Finding the biaxial strain in the (001) plane that gives CuPbO2 (P4/nmm) its target volume per atom

This memo tracks a search: for CuPbO2 (P4/nmm), what biaxial strain in the (001) plane brings the volume per atom to 15.810 Å³ within 0.030 Å³? Each run uses rev-vdW-DF2 in VASP. Keep in mind that the calculations can only be done at -1.6, -0.8, 0, +0.8 and +1.6 %.

The first run, at 0 %, gives 15.912 Å³. So far the result is too high. We know that stretching a crystal usually gives it more volume, so that points to -1.6 % as the next setting. It gives 15.660 Å³.

A straight line through the last two runs reaches the target at about -0.65 %. The nearest available setting is -0.8 %, which gives 15.793 Å³. Good enough: it is inside the tolerance band around 15.810 Å³, so no further runs are needed.